Which of 12 crystals that contain gallium has a band gap of 0.4 eV, within 0.1 eV? The band gap is calculated with HLE16 in VASP, one candidate at a time. All crystal structures are those relaxed with r2SCAN before the present runs.

The candidates and their mean atomic masses, known in advance:

\begin{tabular}{lrr}
\hline
candidate & structure & mean atomic mass (u) \\
\hline
Al2Ga4P3N3 & P3m1 & 39.0 \\
AlGaCu2Se2S2 & C2 & 55.7 \\
Ga6SbAsP4 & C222 & 61.6 \\
Al2Ga3Sb5 & R3m & 87.2 \\
AlGa7C6 & Pm & 41.9 \\
GaN & wurtzite & 41.9 \\
Al2Ga4Sb3P3 & P3m1 & 65.9 \\
Ga5In3Sb8 & I-4m2 & 104.2 \\
Al3Ga5C6 & Pm & 35.8 \\
Al2Ga3As5 & R3m & 63.8 \\
Al2Ga3P5 & R3m & 41.8 \\
Al2Ga3N5 & R3m & 33.3 \\
\hline
\end{tabular}

The candidates are crystals that contain gallium. Earlier results for crystals that contain gallium indicate that a higher mean atomic mass mostly comes with a smaller band gap, and this guides which candidate is tried.

The search begins with Al2Ga3P5, whose band gap comes out at 2.4 eV.

Too high: the search moves to a higher mean atomic mass, choosing Al2Ga3Sb5 (87.2 u). The result is 0.4 eV.

The value lies within the tolerance, so this crystal is the answer to the search.